Objective: a lattice parameter a of 4.62 Å ± 0.01 Å for MgZnW2O8 (P2), reached by adjusting the pressure. Method: PBE, run in Quantum ESPRESSO. The search is confined to 0, 4, 8 and 12 GPa, since runs are possible at these settings only.

At 0 GPa, the first calculation yields 4.74 Å.
The result so far is too high, and pressure usually shortens the lattice parameters. On that basis the search continues with 8 GPa, which returns 4.65 Å.
The last two runs, joined by a straight line, point to roughly 10.7 GPa. Run at 12 GPa: 4.62 Å.
This agrees with the target within tolerance, which ends the search.